The question was at which biaxial strain in the (001) plane the band gap of AlGa2N3 (Imm2) reached 2.415 eV, within 0.005 eV. It was answered with PBEsol calculations in the unnamed plane-wave code. Runs were available for 0, +0.5, +1 and +1.5 %, and only for these.

The search began at +1 %, which gave 2.368 eV. A second run was made at +0.5 %, because the value was too low and one run did not show the direction. This run gave 2.399 eV. Since the last step had not gone far enough, the search continued to 0 %. The result was 2.413 eV. This result, 2.413 eV at 0 %, met the target, and the search stopped after three runs.